### How to set the biaxial strain in the (001) plane so that TaAlN2O (C2/m) reaches a chosen mean nearest-neighbour distance

To find the biaxial strain in the (001) plane that brings the mean nearest-neighbour distance of TaAlN2O (C2/m) to 1.9189 Å (within 0.0010 Å), I ran a series of PBEsol calculations with VASP. For this one, runs can be done at 0, +0.8, +1.6 and +2.4 % and nowhere in between.

I started at 0 %, which gives 1.9115 Å. The value so far is too low. Since stretching a crystal usually moves its atoms apart, the next setting to try is +0.8 %, and that gives 1.9195 Å. The run at +0.8 % gives 1.9195 Å, which meets the target of 1.9189 Å. In all, that was two runs. Between the runs, 1.9189 Å itself would be hit at around +0.740 %.